The task was to determine the biaxial strain in its plane that brings the ionisation energy of BiSbTe2Se (single layer) to 5.31 eV within 0.01 eV. I used PBE in the unnamed plane-wave code for this. Please keep in mind that the runs are restricted to -1, 0, +1 and +2 %.

The calculation at 0 %, the first of the series, gave 5.20 eV. The result is too low, but a single run cannot indicate the direction. A second run at -1 % gave 5.15 eV. A linear estimate based on the last two runs gives about +2.2 %, so I took the nearest available setting, +2 %. It gave 5.31 eV. At +2 % the value of 5.31 eV meets the target of 5.31 eV, and the search was complete after three runs.

I have collected all of these runs in the following table, in chronological order.

| strain (%) | ionisation energy (eV) |
|---|---|
| 0 | 5.20 |
| -1 | 5.15 |
| 2 | 5.31 |